Effective hole mass of Li4GeCO6 (C2) as a function of pressure

For Li4GeCO6 (C2), the effective hole mass depends on pressure. Which value gives 2.18 mₑ, within 0.04 mₑ? mBJ calculations in VASP 6.6.1 decide. Structure relaxation was done separately, with r2SCAN. Each run must use one of the listed settings. These are 0, 4, 8, 12 and 16 GPa.

Run one is at 16 GPa. It yields 1.86 mₑ. At the end of the range, the first run gave a value that is too low. That leaves settings on one side only. Next is 12 GPa, which gives 1.89 mₑ. Closer, but not there. A run further on, at 8 GPa, gives 2.08 mₑ. The change helped, but the target is not reached yet. Next is 4 GPa, further along. It gives 2.27 mₑ. Between 4 GPa and 8 GPa lies the target, 2.18 mₑ. These two settings are neighbours. Yet neither result is within the tolerance. The nearer one is 4 GPa, giving 2.27 mₑ. Drawing a straight line between them, the target is reached at about 5.9 GPa.